### Which of the crystals of three elements has the formation energy we want

Our task is to find, among 15 crystals of three elements, a crystal with a formation energy of -2.2693 eV/atom, within 0.0900 eV/atom. Each candidate gets its own PBE calculation in SIESTA. The table below collects the mean nearest-neighbour distance of each candidate, as earlier calculations give it.

| candidate | structure | mean nearest-neighbour distance (Å) |
|---|---|---|
| RbNiCl3 | P6_3/mmc | 2.62 |
| Li2MoO4 | spinel | 1.90 |
| Li2CuGe | F-43m | 2.60 |
| HfSiO4 | Cmmm | 1.87 |
| Hf4TiN5 | C2/m | 2.22 |
| NaBiS2 | I4_1/amd | 2.85 |
| TaVS5 | Cmmm | 2.26 |
| YAlAu | half-Heusler | 2.86 |
| Rb2PtF6 | P-3m1 | 2.21 |
| Cd3Hg5S8 | P3m1 | 2.56 |
| Ti2V3Mo3 | Pmm2 | 2.62 |
| HfRu2N3 | P-3m1 | 2.17 |
| NaLi6Sc | R-3m | 2.99 |
| MgCdAg2 | P4/mmm | 2.92 |
| TiMoC | I-4m2 | 2.05 |

If we look at earlier results for crystals of three elements, a larger mean nearest-neighbour distance mostly comes with a higher formation energy. We choose the next candidate with that in mind.

1. The first candidate is NaBiS2, which gives -0.7948 eV/atom.
2. Too high. We move to a smaller mean nearest-neighbour distance and take TaVS5, whose mean nearest-neighbour distance is 2.26 Å. It gives -0.4639 eV/atom.
3. For TaVS5, the value drifts away from the target, which tells us mean nearest-neighbour distance is not the only thing that counts. We carry on with the search. Since we're above the target, we try HfSiO4, with its smaller mean nearest-neighbour distance of 1.87 Å. It gives -2.8855 eV/atom.
4. The linear estimate from our last two results points to a mean nearest-neighbour distance of about 1.97 Å. We take Li2MoO4, nearest at 1.90 Å, and get -2.2192 eV/atom.

Here we find it: this is the crystal we are after.